Among 12 crystals that contain lead, a crystal with a maximum zone-centre phonon frequency without LO shift of 664 cm⁻¹ is sought, with a tolerance of 20 cm⁻¹. Each candidate is calculated in turn, using PBEsol in VASP. The table below lists the mean nearest-neighbour distance for each candidate. The values come from earlier calculations.

| candidate | mean nearest-neighbour distance (Å) |
|---|---|
| SnPb3Te4 (Pm-3m) | 3.2019 |
| Cd3PbTe4 (Amm2) | 2.8520 |
| BaPb2S3 (P-3m1) | 3.0099 |
| Pb2NCl (P-4m2) | 2.5000 |
| CaLiPb2 (F-43m) | 3.2964 |
| MgPbSe2 (R-3m) | 2.8372 |
| TiZn2PbO6 (R3) | 1.9643 |
| ZnPbBi2O6 (R3) | 2.1364 |
| MgPbTeSe (R3m) | 2.9091 |
| Sn4PbS5 (I4/mmm) | 2.8412 |
| Li2MgPb (P6_3/mmc) | 2.8329 |
| LiPb (CsCl type) | 3.0400 |

Among crystals that contain lead, a larger mean nearest-neighbour distance mostly goes with a lower maximum zone-centre phonon frequency without LO shift, as earlier results show. The search uses this to choose the next candidate.

The first candidate is LiPb. Its maximum zone-centre phonon frequency without LO shift comes out as 258 cm⁻¹.

Being below the target, this calls for a candidate with a smaller mean nearest-neighbour distance. TiZn2PbO6, at 1.9643 Å, gives 661 cm⁻¹.

With this result, the target of 664 cm⁻¹ is met within the tolerance. The crystal sought has thus been found.